The aim is to find, among 12 crystals that contain tantalum, a crystal with a heat capacity at 300 K of 17.4 J/(K·mol of atoms), allowing 0.2 J/(K·mol of atoms). Calculations with PBEsol in VASP are done for one candidate after another.

We start from the mean atomic mass of the candidates, which is known and listed here.

| candidate | structure | mean atomic mass (u) |
|---|---|---|
| TaRuSb | half-Heusler | 134.59 |
| TiTaAl2 | Pmmm | 70.70 |
| TiTaC2 | R-3m | 63.21 |
| TaNbMo2 | Heusler | 116.44 |
| TiTaN2 | P-3m1 | 64.21 |
| YTaSe4 | P2/c | 97.62 |
| TaMoC2 | P-3m1 | 75.23 |
| TaSiC2 | P3m1 | 58.26 |
| TaRu3 | Cu3Au type | 121.04 |
| HfTaC2 | R-3m | 95.87 |
| Zr3TaC4 | Pm-3m | 62.83 |
| Hf3TaC4 | Pm-3m | 95.56 |

For crystals that contain tantalum, earlier results indicate that the heat capacity at 300 K is mostly higher where the mean atomic mass is higher. This relation helps in choosing which candidate to try. The search starts with HfTaC2, whose heat capacity at 300 K is found to be 18.8 J/(K·mol of atoms). Being above the target, this result leads us to TiTaAl2, which has a lower mean atomic mass of 70.70 u. The calculation returns 23.1 J/(K·mol of atoms). Contrary to the expected tendency, TiTaAl2 lies further from the target. The mean atomic mass alone does not decide the outcome, and we continue. Since the value is too high, we move to a crystal with a lower mean atomic mass, namely TaSiC2 at 58.26 u. Its result is 17.3 J/(K·mol of atoms). The search thus ends with this crystal, which matches the target of 17.4 J/(K·mol of atoms) within the tolerance. In total it took three runs.